Our aim was to tune the share of Si replaced by Ge until the lattice parameter a of Si (diamond) came within 0.010 Å of 5.663 Å. All runs were done in LAMMPS 22 Jul 2025 with Tersoff. Our choice was restricted to the settings we could actually run, which were 0, 25, 50, 87.5 and 100 %.

We started at 87.5 % and got 5.628 Å. This is lower than we want, and we need a second point to see which way to go. At 25 % we get 5.486 Å.

This moved away from the target, so the next run is on the other side, at 100 %: 5.657 Å. So the answer is 100 %, where the value is 5.657 Å. Getting there took three runs.